Among 8 crystals of three elements, we seek one whose effective hole mass is 0.322 mₑ within 0.030 mₑ, calculating candidates one by one with HSE06 in the unnamed plane-wave code. Values of the minimum direct gap, known from earlier calculations, are given for each candidate in the table below.

\begin{tabular}{lrr}
\hline
candidate & structure & minimum direct gap (eV) \\
\hline
Li3VTe4 & P-43m & 2.077 \\
Zn2HgTe3 & P1 & 0.768 \\
Zn2HgSe3 & P1 & 1.224 \\
Zn2HgS3 & P1 & 1.923 \\
HfCdN2 & I4\_1/amd & 2.725 \\
ScAuO2 & R-3m & 2.952 \\
LaGaO3 & R-3c & 5.632 \\
Ga3In2P5 & R3m & 1.635 \\
\hline
\end{tabular}

For crystals of three elements, earlier results link a larger minimum direct gap with a larger effective hole mass in most cases, which indicates where to look next.

First, Zn2HgSe3 is calculated, giving an effective hole mass of 0.456 mₑ. A value that is too high calls for a smaller minimum direct gap, so Zn2HgTe3, whose minimum direct gap is 0.768 eV, is calculated next, giving 0.321 mₑ. This crystal is the one sought, which ends the search after two runs.